A crystal of required density, sought among crystals that contain oxygen

Among 11 crystals that contain oxygen, one is sought whose density lies within 0.300 g/cm³ of 9.199 g/cm³. The density is obtained candidate by candidate from PBE calculations in Quantum ESPRESSO 7.5. For all candidates the mean atomic mass is available in advance:

```
candidate           mean atomic mass (u)
KAgH2O2 (Pm)                       30.16
LuTaO4 (Cmmm)                      69.99
Sc3Ga3WO12 (R3)                    37.89
BaSc2HfO6 (R32)                    50.17
HfSnPb2O6 (P4/mmm)                 80.76
HfCdO3 (R32)                       67.78
Mn2SO4 (P2/c)                      29.42
TaWO4 (P-42_1m)                    71.46
ZnCd2CuO4 (P3m1)                   52.22
Na7InO4 (Cmmm)                     28.31
LiSbO2 (R-3m)                      40.17
```

Within crystals that contain oxygen, earlier work shows that a higher density is mostly found together with a higher mean atomic mass, and candidates are chosen accordingly.

Starting with Na7InO4, one obtains 2.627 g/cm³. With the result below the target, TaWO4 follows, having a mean atomic mass of 71.46 u, which is higher. Its result is 10.113 g/cm³. Linear estimation from the last two results points to a mean atomic mass near 66.19 u. HfCdO3, whose mean atomic mass is 67.78 u, is the closest left, and it gives 8.277 g/cm³. From the last two results, a linear estimate suggests a mean atomic mass of about 69.63 u. The remaining candidate nearest to this is LuTaO4 (69.99 u), giving 9.086 g/cm³. As the value meets the target of 9.199 g/cm³ within the tolerance, the search ends with this crystal.